## Matching a wanted minimum direct gap within crystals that contain gallium

The target is a minimum direct gap of 0.8 eV, within 0.2 eV. The candidates are 11 crystals that contain gallium. Each is calculated in turn with HSE06@PBE in GPAW. Before these calculations, the structures had been relaxed with PBE.

The mean atomic mass is known for all candidates. The table gives it.

| candidate | structure | mean atomic mass (u) |
|---|---|---|
| AlGa2P3O12 | C2 | 25.07 |
| AlGaInN3 | Imm2 | 42.26 |
| GaAlP2 | R3m | 39.66 |
| AlGaSbP | Pm | 62.36 |
| GaBO3 | R-3c | 25.71 |
| YGaN2 | P3m1 | 46.66 |
| Ga3BSb4N8 | Pm | 51.19 |
| Ga2Ge2O7 | Fd-3m | 36.06 |
| AlGa4P5 | Imm2 | 46.07 |
| Al2GaInN4 | Pmm2 | 36.82 |
| GaHO2 | P2_13 | 25.68 |

Earlier results for crystals that contain gallium show a pattern. Those with a higher mean atomic mass mostly have a smaller minimum direct gap. This guides the choice. We start with GaBO3. The result is 5.6 eV. The result lies above the target. So we move to a higher mean atomic mass. AlGaSbP, with 62.36 u, gives 0.8 eV. This crystal is the one we were looking for. The search ends.